This section describes a search among 13 crystals that contain manganese for a volume per atom of 19.884 Å³ (tolerance 0.300 Å³). Candidates were calculated sequentially with rev-vdW-DF2 in VASP.

The following table gives the known mean atomic mass for every candidate.

```
candidate          mean atomic mass (u)
MnPtSb (P4_2/mmc)                   124
CaMnCo10 (P6/mmm)                    57
MnPtSn (P4_2/mmc)                   123
MnPtAs (P4_2/mmc)                   108
MnBeAsCl (Cm)                        44
MnNiS2 (R3m)                         44
MnS2 (Pnnm)                          40
MnS2 (Fd-3m)                         40
TiMnPbO4 (I4mm)                      53
MnS2 (Pa-3)                          40
Mn2PBr (P3m1)                        55
MnNiAs2S6 (C2)                       46
MnPtBi (P4_2/mmc)                   153
```

The choice of the next candidate draws on earlier results for crystals that contain manganese, in which a higher mean atomic mass was mostly accompanied by a larger volume per atom. The calculation for CaMnCo10, the first candidate, gives 12.826 Å³. This is too low, so a crystal with a higher mean atomic mass was chosen next: MnPtBi, with a mean atomic mass of 153 u. It gives 22.030 Å³. Joining the last two points by a straight line suggests a mean atomic mass of roughly 131 u. We therefore calculated MnPtSb (124 u), the closest of those left, obtaining 20.358 Å³. A linear estimate from the two most recent results places the target near a mean atomic mass of 116 u. The nearest remaining candidate is MnPtSn, with 123 u, which yields 20.062 Å³. The search thus ends with this crystal, whose value agrees with the target of 19.884 Å³ within the tolerance.